We look for a crystal among 10 crystals of space group P-4m2 with a minimum optical phonon frequency of 34 cm⁻¹, to within 7 cm⁻¹. Each run covers one candidate, with r2SCAN in VASP. The table lists the bulk modulus of each candidate as obtained in earlier calculations.

| candidate | bulk modulus (GPa) |
|---|---|
| In3CuP2Te2 | 58 |
| GaBAs2 | 100 |
| GaInP2 | 77 |
| GaBSb2 | 72 |
| Si3C | 133 |
| GaTlSb2 | 43 |
| In3AuSb2Te2 | 45 |
| HgCdSe2 | 51 |
| GaBP2 | 120 |
| GaBN2 | 268 |

Among crystals of space group P-4m2, a higher bulk modulus has mostly gone with a higher minimum optical phonon frequency in earlier results, and the choice follows this.

The first candidate is In3AuSb2Te2, with a minimum optical phonon frequency of 18 cm⁻¹.

Since the value is too low, we pick In3CuP2Te2, whose bulk modulus is higher at 58 GPa. The result is 50 cm⁻¹.

The result is above the target, so the next candidate has a lower bulk modulus. HgCdSe2, at 51 GPa, gives 24 cm⁻¹.

With all three runs done, the search has not reached its target of 34 cm⁻¹. The bulk modulus sought should fall between 51 GPa and 58 GPa, as the results and the search rule indicate, but the untried candidates all lie outside that range. The closest value, 24 cm⁻¹, belongs to HgCdSe2.